# Setting the share of Si replaced by Ge to reach a target electronic permittivity in Si2N2O (Cmc2_1)

Using r2SCAN+D3(BJ) in the unnamed plane-wave code, we searched for the share of Si replaced by Ge at which Si2N2O (Cmc2_1) has an electronic permittivity of 3.46, within 0.03. Before these calculations, the structures were relaxed with r2SCAN. Only 0, 25, 50, 75 and 100 % are available as settings for the runs.

We started at 75 %. This gives 3.65.

Too high. The next run, at 50 %, shows which way to go: it gives 3.48.

The search stops here, since the result matches 3.46 within the tolerance.